**Matching a wanted effective hole mass within crystals that contain selenium**

The search covers 14 crystals that contain selenium. Target: an effective hole mass of 0.711 mₑ, within 0.070 mₑ. Each candidate is calculated in turn, with r2SCAN in VASP.

Each candidate has a band gap from earlier calculations. These are listed below.

```
candidate,band gap (eV)
Si3SnSe7S (P1),2.268
BaAg2GeSeS3 (Cm),0.859
LuScAl2Se6 (P2_1/c),0.820
Cd4Te3Se (P-43m),1.013
CuAgSb2Se4 (Pmn2_1),0.760
AlHgAsSe (R3m),0.671
Zn5HgSe2S4 (Cm),1.371
Zn2Cd3Se5 (R3m),1.115
Cs4Te5Se (Cm),0.735
Zn2CdTeSe2 (P3m1),0.299
NaScSe2O6 (Pnma),4.282
ZnCu2SnSeS3 (C2),0.407
Pb4Te2SeS (P3m1),1.133
Cd4Hg2Te4SeS (C2),0.452
```

Earlier results cover crystals that contain selenium. In these, the effective hole mass is mostly larger where the band gap is larger. The search uses this as a guide. First up: Cd4Hg2Te4SeS, with a calculated effective hole mass of 0.141 mₑ. The result is too low. Next is Pb4Te2SeS, with a larger band gap (1.133 eV). It gives 0.692 mₑ. This crystal fits the requirement. No further candidates are needed.